# The basal-plane thermal expansion coefficient at 300 K of crystals of two elements compared with a target value

Using PBEsol in VASP, we calculate the basal-plane thermal expansion coefficient at 300 K of 10 crystals of two elements one by one until one reaches 30.3 ×10⁻⁶/K, within 1.0 ×10⁻⁶/K. Previous calculations provide the shear modulus of each candidate. They are listed in the table below.

| candidate | shear modulus (GPa) |
|---|---|
| K3Bi (P6_3/mmc) | 5.9 |
| AuSn (NiAs type) | 23.3 |
| BeCl2 (P3_121) | 14.3 |
| WSi (WC type) | 117.8 |
| InSb (wurtzite) | 20.2 |
| YAg2 (I4/mmm) | 33.2 |
| SiO2 (P4_32_12) | 39.8 |
| NiSb (NiAs type) | 56.8 |
| BeS (wurtzite) | 64.9 |
| SiS2 (P3_221) | 17.0 |

To choose among the candidates, we use what earlier results for crystals of two elements show: a higher shear modulus mostly comes with a smaller basal-plane thermal expansion coefficient at 300 K.

The first candidate is K3Bi, with a basal-plane thermal expansion coefficient at 300 K of 32.4 ×10⁻⁶/K.

That is too high, so the next candidate has a higher shear modulus: BeCl2, with 14.3 GPa. It gives 30.8 ×10⁻⁶/K.

That is within the tolerance of the target, and this crystal is the one we wanted.